Target: a mean nearest-neighbour distance of 2.849 Å, within 0.040 Å, for one of 8 crystals that contain manganese. Calculations are done one at a time with SCAN+rVV10 in VASP 6.6.1. Candidates with their known mean atomic mass:

```json
[
  {"candidate": "MnCu3", "structure": "Cu3Au type", "mean atomic mass (u)": 61},
  {"candidate": "MnAu3", "structure": "Cu3Au type", "mean atomic mass (u)": 161},
  {"candidate": "MnO", "structure": "wurtzite", "mean atomic mass (u)": 35},
  {"candidate": "MnAg3", "structure": "Cu3Au type", "mean atomic mass (u)": 95},
  {"candidate": "SrMnSO6", "structure": "P312", "mean atomic mass (u)": 30},
  {"candidate": "SrMnTeO6", "structure": "P312", "mean atomic mass (u)": 41},
  {"candidate": "SrMnWO6", "structure": "P312", "mean atomic mass (u)": 47},
  {"candidate": "MnPt3", "structure": "Cu3Au type", "mean atomic mass (u)": 160}
]
```

Guide for the choice: in earlier results for crystals that contain manganese, mean atomic mass and mean nearest-neighbour distance mostly rise together.

Starting with MnCu3, the mean nearest-neighbour distance comes out at 2.584 Å. The result lies below the target. The next candidate therefore has a higher mean atomic mass: MnAg3, at 95 u, which gives 2.863 Å. This is the crystal that was looked for, so the search stops here.